**A target mean nearest-neighbour distance among crystals that contain carbon**

Among 12 crystals that contain carbon, the aim is to find one with a mean nearest-neighbour distance of 1.5246 Å, within 0.0300 Å, calculating one candidate at a time with r2SCAN in the unnamed code.

The following table gives the known mean atomic mass of every candidate.

| candidate | mean atomic mass (u) |
|---|---|
| WMoSiC (Pmm2) | 80.0 |
| W2C (Pbcn) | 126.6 |
| TaMoCO (P3m1) | 76.2 |
| Al2CS (R3m) | 24.5 |
| Si2CO6 (C222) | 18.2 |
| VGeSnC (Pmm2) | 63.6 |
| Ni3Pd3C2 (C2) | 64.9 |
| MgZn2C3N6 (C2/m) | 22.9 |
| HfSi7C8 (R3m) | 29.4 |
| Si3C (R3m) | 24.1 |
| ZrHf2CN2 (Imm2) | 81.4 |
| SnC7 (Cm) | 25.3 |

The choice of the next candidate draws on earlier results for crystals that contain carbon: there, a higher mean atomic mass mostly accompanies a larger mean nearest-neighbour distance.

For ZrHf2CN2, the first candidate, the mean nearest-neighbour distance comes out as 2.2680 Å. The result is too high, so the next candidate should have a lower mean atomic mass: Si2CO6, at 18.2 u, which gives 1.4752 Å. Linear estimation from the last two results gives a mean atomic mass of about 22.1 u. Of the remaining crystals, MgZn2C3N6, at 22.9 u, lies nearest, and it yields 1.4633 Å. Against the rule of thumb, MgZn2C3N6 lands further from the target, which shows that mean atomic mass alone does not decide the outcome. The search goes on. To bring the value up, the next candidate is SnC7, whose mean atomic mass is higher at 25.3 u. The result is 1.5308 Å. After four runs, SnC7 is found to meet the target of 1.5246 Å with 1.5308 Å.